Finding a target ionisation energy among films that contain lead

Among 8 films that contain lead, I looked for one with an ionisation energy of 4.48 eV to within 0.02 eV, running PBE in CP2K on one candidate after the other. These runs start from structures that had already been relaxed with PBEsol.

Earlier calculations already provide the band gap of all candidates:

| candidate | crystal structure | film | band gap (eV) |
|---|---|---|---|
| Pb4SeS3(11-20) | R-3m | 4.2 Å | 1.677 |
| Pb5TeS4(110) | I4/m | 20.1 Å | 0.567 |
| CdPb3Te4(11-20) | R-3m | 4.5 Å | 1.073 |
| MgPbSeS(11-20) | R3m | 6.0 Å | 0.854 |
| Pb6TeSe2S3(100) | C2/m | 19.2 Å | 0.250 |
| CdPbSeS(11-20) | R3m | 4.2 Å | 1.704 |
| Pb2SeS(10-10) | R-3m | 3.7 Å | 0.587 |
| SnPb4Se5(100) | I4/mmm | 4.3 Å | 1.340 |

Earlier results for films that contain lead show that those with a larger band gap mostly have a higher ionisation energy. That guides the choice of the next candidate. The search begins with Pb5TeS4(110), which gives 4.21 eV. Since the value falls short, a candidate with a larger band gap comes next. That is CdPb3Te4(11-20) (1.073 eV), which gives 4.48 eV. The value is acceptably close to 4.48 eV, which makes this crystal the answer.